Crystals that contain tellurium with a prescribed Fermi velocity

This entry seeks, among 11 crystals that contain tellurium, one with a Fermi velocity of 3.2 ×10⁵ m/s, within 0.2 ×10⁵ m/s. The Fermi velocity is calculated for one candidate at a time with PBE in GPAW. Earlier calculations give the mean nearest-neighbour distance of each candidate, as listed below.

| candidate | mean nearest-neighbour distance (Å) |
|---|---|
| ScAuTe2 (R3m) | 2.7703 |
| Mn2TeO (P3m1) | 2.1796 |
| LiGaTe2 (R-3m) | 2.8937 |
| Zr2TeN (Pmm2) | 2.5270 |
| Cu2Te (F-43m) | 2.6277 |
| PbTe (WC type) | 3.3113 |
| MnCrTe2 (R3m) | 2.7138 |
| InTe2 (P-3m1) | 3.0231 |
| InCuTe2 (C2/m) | 2.8507 |
| Nb2TeC (Imm2) | 2.4356 |
| YTe (rock salt) | 3.0786 |

Earlier results for crystals that contain tellurium show that those with a larger mean nearest-neighbour distance mostly have a higher Fermi velocity. This guides the choice among the candidates.

The first candidate is LiGaTe2, with a Fermi velocity of 4.4 ×10⁵ m/s. Too high a value calls for a smaller mean nearest-neighbour distance. The candidate MnCrTe2, with 2.7138 Å, is calculated next and gives 3.5 ×10⁵ m/s. Linear estimate: a mean nearest-neighbour distance near 2.6538 Å. The closest remaining candidate is Cu2Te, at 2.6277 Å, with a result of 4.7 ×10⁵ m/s. Contrary to the rule of thumb, Cu2Te lands further from the target. Other factors besides mean nearest-neighbour distance play a part. Since the result exceeds the target, Nb2TeC follows, its mean nearest-neighbour distance being smaller at 2.4356 Å. The result is 3.1 ×10⁵ m/s. This is the crystal the search was looking for, found after four runs.